**Density of WO3 (Cmcm) as a function of strain along [001] under uniaxial stress**

For WO3 (Cmcm), the strain along [001] under uniaxial stress that gives a density of 6.785 g/cm³ within 0.006 g/cm³ is determined with r2SCAN, using VASP. The available settings are limited to 0, +1.2, +2.4 and +3.6 %.

The initial calculation is performed at 0 % and yields 6.851 g/cm³. Because stretching a crystal usually lowers its density, and the value so far is too high, the search was moved to +1.2 %. A value of 6.819 g/cm³ was found. A linear estimate from the last two runs places the target at about +2.5 %. The run is made at +2.4 %, the nearest available setting, and gives 6.782 g/cm³. The result is close enough to 6.785 g/cm³, so the search is ended. In total, three runs were made.